## The lattice parameter a of Ni3B (Pnma) as a function of pressure

The question here: at what pressure does the lattice parameter a of Ni3B (Pnma) reach 5.172 Å, within 0.004 Å? We answer it with PET-OMat-S calculations in UPET. Calculations can be done at 0, 3, 6 and 12 GPa and at no other settings.

Our first calculation is at 0 GPa, and it gives 5.193 Å. The current value is too high. From physics, pressure usually shortens the lattice parameters, so the search moves on to 3 GPa. The result is 5.173 Å. This is within the tolerance, and no further runs are needed.